## Searching crystals that contain silicon for a given minimum direct gap

Here's the question. We have 12 crystals that contain silicon. Which one has a minimum direct gap of 1.808 eV, within 0.200 eV? We calculate the minimum direct gap with AM05 in SIESTA 5.4.2, one candidate at a time. Each candidate has a known formation energy from earlier calculations. They are listed below.

| candidate | structure | formation energy (eV/atom) |
|---|---|---|
| SnSiO4 | Pnc2 | -2.0317 |
| In2Si2O7 | C2/m | -2.1884 |
| ZrSiO4 | F-43m | -2.9160 |
| Li2SiN2 | I4/mmm | -0.4098 |
| Mg4SiGeO8 | P3m1 | -2.5086 |
| Si3CO8 | P3m1 | -2.1227 |
| TiSiO4 | I-4m2 | -2.8182 |
| HfSiO4 | F-43m | -2.9587 |
| SiO2 | rutile | -2.7550 |
| In2CdSiO6 | R-3 | -1.6942 |
| ZrHfTiSiSe8 | I-4 | -0.8974 |
| SiO2 | fluorite | -1.7306 |

In crystals that contain silicon, earlier results link the two the other way round. A higher formation energy mostly means a smaller minimum direct gap. We let that steer the choice. We start with SiO2 (rutile). Its minimum direct gap comes out at 5.197 eV. Too high. So next we want a higher formation energy. That's ZrHfTiSiSe8, at -0.8974 eV/atom. It gives 0.219 eV. The straight line through the last two results hits the target near -1.4904 eV/atom in formation energy. Of the crystals left, In2CdSiO6 is nearest, with -1.6942 eV/atom. It comes out at 1.285 eV. From the last two points, a straight line gives a formation energy of roughly -2.0851 eV/atom. Si3CO8 is closest among the rest, at -2.1227 eV/atom. We get 4.716 eV. Put a straight line through the last two results. It puts the target at a formation energy of about -1.7595 eV/atom. Of those left, SiO2 (fluorite) comes closest, at -1.7306 eV/atom. It gives 1.901 eV. So the answer is SiO2 (fluorite), with 1.901 eV. We needed five runs to get there.